Question: at which biaxial strain in the (001) plane does the strain normal to the plane of AlGa3P4 (Amm2) reach −1.5 %, within 0.2 %? We answer this with PBE calculations in the unnamed code. The list of possible settings is fixed: -2, -1, +1 and +2 %. Runs at other settings are not possible.

The first run, at −1 %, gives 0.9 %. The search stands at a value that is too high. It is known that a crystal that is stretched in a plane usually gets thinner across it. Following that, the next setting is +2 %. It gives −1.8 %. The runs at −1 % and +2 % lie on either side of the target. A run at +1 %, between them, gives −0.9 %. The target of −1.5 % lies between the results for +1 % and +2 %. These two settings are neighbours. Neither result falls within the tolerance. The nearest is +2 %, at −1.8 %. A linear estimate puts the matching setting at about +1.7 %.